Crystals with the half-Heusler structure that contain gold screened for a given Fermi velocity

This search went through 13 crystals with the half-Heusler structure that contain gold to find one with a Fermi velocity of 12.2 ×10⁵ m/s, within 0.4 ×10⁵ m/s, with the Fermi velocity obtained for each candidate in turn from PBEsol calculations in VASP 6.6.1.

For each candidate, the mean nearest-neighbour distance was available from previous calculations. These values are listed here.

| candidate | mean nearest-neighbour distance (Å) |
|---|---|
| MgAuSb | 2.793 |
| InAuBi | 2.936 |
| InAuGe | 2.769 |
| ZnAlAu | 2.594 |
| InCuAu | 2.672 |
| ErAuSn | 2.883 |
| InAuPd | 2.706 |
| MnAuSb | 2.745 |
| LiGaAu | 2.601 |
| AlGaAu | 2.607 |
| ZnGaAu | 2.607 |
| HoAuSn | 2.888 |
| InAuSn | 2.858 |

Earlier results for crystals with the half-Heusler structure that contain gold showed that those with a larger mean nearest-neighbour distance mostly had a lower Fermi velocity, and this guided the choice of candidates.

HoAuSn was taken first, and its Fermi velocity came out at 0.9 ×10⁵ m/s.

Since the value was too low, the next candidate had a smaller mean nearest-neighbour distance. This was ZnAlAu, with a mean nearest-neighbour distance of 2.594 Å, and it gave 12.0 ×10⁵ m/s.

This was the crystal in question, found after two runs.